## A crystal with the wanted substitution energy among copper-doped crystals

Which of the 15 copper-doped crystals has a substitution energy of 1.53 eV, give or take 0.20 eV? I checked one candidate at a time with PET-OMat-S calculations in UPET 0.3.1.

The table below collects the distance to the site's neighbours of the candidates from earlier calculations.

```
candidate	crystal structure	defect	mean distance to neighbours (Å)
MnFe6Co	P4/mmm	Cu-doped, cell of 32 atoms	2.486
CdAg2SiS4	Pmn2_1	Cu-doped, cell of 32 atoms	2.355
Al2CoRu	Heusler	Cu-doped, cell of 32 atoms	2.570
CdAl2O4	spinel	Cu-doped, cell of 28 atoms	2.019
Zn2TeS	R3m	Cu-doped, cell of 28 atoms	2.470
ZrTiSi2Ge2	C2	Cu-doped, cell of 36 atoms	2.955
MgZn3O4	P3m1	Cu-doped, cell of 32 atoms	2.019
KMn2As2	I4/mmm	Cu-doped, cell of 25 atoms	2.454
CoSi2	fluorite	Cu-doped, cell of 24 atoms	2.395
CoNiSi4	R-3m	Cu-doped, cell of 24 atoms	2.399
Mg2Mn2N	Cmmm	Cu-doped, cell of 30 atoms	2.881
Li4NiHg2Sn	R3m	Cu-doped, cell of 32 atoms	2.730
NbAl2Ru	I-4m2	Cu-doped, cell of 32 atoms	2.798
GeO2	Pbcn	Cu-doped, cell of 24 atoms	1.975
MgAg3	I4/mmm	Cu-doped, cell of 32 atoms	2.889
```

To choose, I relied on what earlier results show for copper-doped crystals: where the distance to the site's neighbours is larger, the substitution energy is mostly lower.

First up was Cu-doped Al2CoRu, with a result of 0.56 eV. With the result too low, Cu-doped CoSi2 came next because of its smaller distance to the site's neighbours (2.395 Å). It gave 1.23 eV. The last two results, joined by a straight line, point to a distance to the site's neighbours of about 2.317 Å. Among those left, Cu-doped CdAg2SiS4 is closest with 2.355 Å. Its result was 1.05 eV. Against the rule of thumb, Cu-doped CdAg2SiS4 took the result further from the target, which shows that the distance to the site's neighbours isn't all that matters. To bring the value up, I chose Cu-doped CdAl2O4, with a smaller distance to the site's neighbours of 2.019 Å, and it gave 1.36 eV. That matches the target of 1.53 eV, so the search among the crystals ended here after four runs.